For Ca (bcc), I determine with BLYP calculations in VASP the volume per atom at which the pressure comes to 2.6 GPa within 0.2 GPa. For this question I was limited to 37.284, 38.979, 40.674, 42.369, 44.061 and 45.758 Å³.

At 45.758 Å³, the first calculation yields −1.0 GPa. At this point my result was too low. It is known that a smaller volume means a higher pressure, so the next setting I chose was 42.369 Å³, and it yielded 0.0 GPa. Moving on in the same direction to 40.674 Å³, since the last step fell short, I find 0.7 GPa. Drawing a straight line through the two most recent results, I place the target at about 36.1 Å³. The calculation at 37.284 Å³, the closest setting available, yields 2.5 GPa. This matches the target of 2.6 GPa within the tolerance, so I stopped the search after four runs.